The task is to find the biaxial strain in the (001) plane at which the band gap of TiSnPb2O6 (P4mm) reaches 2.216 eV, within 0.001 eV, using rSCAN calculations in GPAW. Before these calculations, all structures were relaxed with PBE. Runs are possible at -4.5, -3, -1.5 and 0 % only, so the answer has to be one of these settings.

Starting at −4.5 %, the calculation gives 2.213 eV. A value below the target came from the very first run, which used an extreme setting. Only the settings on the opposite side are left, and −1.5 % is tried next, giving 2.287 eV. With the target bracketed by the runs at −4.5 % and −1.5 %, a setting in between, −3 %, comes next and yields 2.216 eV. With this value inside the tolerance, the search stops after three runs.